The volume per atom of MnCoNi5Pt (Pmmm) is to be brought to 11.787 Å³, within 0.010 Å³, by choosing the biaxial strain in the (001) plane. Calculations use PBE in Quantum ESPRESSO. Only the settings -1.5, -1, -0.5 and 0 % are available for calculation.

The search starts at −1.5 %, which gives 11.636 Å³.
The last result was too low. The relevant physical fact is that stretching a crystal usually gives it more volume. Accordingly, −0.5 % was chosen next. This run gave 11.780 Å³.
The deviation from 11.787 Å³ is within the tolerance. In total, the search took two runs.